Question: what share of Zn replaced by Mg gives Zn4TeSe3 (Cm) a lattice parameter a of 4.078 Å, within 0.010 Å? The runs below use PET-OMat-S+D3(BJ) as implemented in UPET. Available settings: 0, 37.5, 62.5, 75 and 100 %. Calculations at other settings are not possible.

At 62.5 %, the result is 4.210 Å. The value is above the target. To find the direction, I run a second point at 100 %, which gives 4.295 Å. The linear estimate from the last two runs is about 4 %. I run the closest setting, 0 %, and get 4.080 Å. That is within the tolerance, so the search ends here.